This search asks at which share of Zn replaced by Cu the formation energy of CaZn5 (P6/mmm) reaches −0.099 eV/atom, within 0.006 eV/atom. PBEsol calculations in VASP 6.6.1 answer it. The data set contains runs at 0, 40, 60, 80 and 100 % only.

Starting at 0 %, the calculation gives −0.230 eV/atom.

A value that is too low at the outermost setting leaves only one direction open. The search therefore tries 60 % next and obtains −0.185 eV/atom.

The last step goes the right way but not far enough, so the next run moves on to 80 %. It gives −0.150 eV/atom.

The direction is right but the step is too small. A run further on, at 100 %, gives −0.103 eV/atom.

With this result inside the tolerance, the search is complete.